We look for a crystal with a formation energy of -0.356 eV/atom, allowing 0.030 eV/atom, among 13 crystals of space group Pmm2 that contain sulfur. One candidate at a time is calculated with rVV10 in the unnamed code.

Before the search begins, the mean atomic mass is already available for every candidate, as shown below.

```
candidate  mean atomic mass (u)
HfTi2GeS8                  50.3
NaSbTeS                    76.1
ReMo3S8                    60.9
CrGaS2Br2                  57.6
TiGaS2Br2                  56.9
GaNiS2Br2                  58.7
AlGaS2Br2                  53.4
Cd4Te2SeS                 102.0
TiTaMo2S8                  56.4
WMoSn2S8                   64.5
TiSnPb2S6                  77.3
KSbTeS                     80.1
CrCoS2Br2                  55.8
```

Earlier data on crystals of space group Pmm2 that contain sulfur show a tendency that helps here. Those with a higher mean atomic mass mostly also have a higher formation energy, and the next candidate is chosen accordingly. We begin with NaSbTeS. Its formation energy comes out as -0.510 eV/atom. The value is too low. A higher mean atomic mass should help, so KSbTeS (80.1 u) is next. Its result is -0.477 eV/atom. That is too low, so the next candidate has a higher mean atomic mass: Cd4Te2SeS, with 102.0 u. It gives -0.370 eV/atom. This crystal meets the target of -0.356 eV/atom, and the search stops after three runs.